**Looking for a target maximum atomic spin moment among films with (111) faces that contain nickel**

We are looking for a crystal among 10 films with (111) faces that contain nickel with a maximum atomic spin moment of 2.7 μB, give or take 0.1 μB. Each candidate is calculated in turn with PBE in FLEUR MaX-R8.1. Before these calculations, all structures were relaxed with PBEsol.

From previous calculations, we already know the density of states near the Fermi level of every candidate. They are listed below.

| candidate | crystal structure | film | DOS within 0.2 eV of the Fermi level (states/eV per atom) |
|---|---|---|---|
| Fe3Ni(111) | Cu3Au type | 8.0 Å | 1.216 |
| Ni3Cu(111) | Cu3Au type | 8.1 Å | 1.300 |
| Mn2Ni3Pd3(111) | – | 8 Å, Pd at the surface | 1.070 |
| Ni3Au2(111) | – | 10 Å, Au at the surface | 1.189 |
| Fe2Ni3Pd3(111) | – | 8 Å, Pd at the surface | 0.752 |
| Ni6CuPt(111) | – | 8 Å, Pt at the surface | 1.506 |
| Co2Ni3(111) | – | 10 Å, Co at the surface | 1.266 |
| Fe2Ni3Pt3(111) | – | 8 Å, Pt at the surface | 0.746 |
| Fe3Ni2Pt3(111) | – | 8 Å, Pt at the surface | 0.834 |
| FeNi3(111) | Cu3Au type | 8.1 Å | 0.800 |

For films with (111) faces that contain nickel, earlier results suggest that the density of states near the Fermi level and the maximum atomic spin moment tend to move in opposite directions: a higher density of states near the Fermi level mostly means a smaller maximum atomic spin moment. That guides which candidate to try. Starting with Fe2Ni3Pd3(111), we get 3.0 μB. To bring the value down, we choose a crystal with a higher density of states near the Fermi level, namely Fe3Ni2Pt3(111) (0.834 states/eV per atom). The result is 2.7 μB. So this crystal matches within the tolerance, and the search stops here.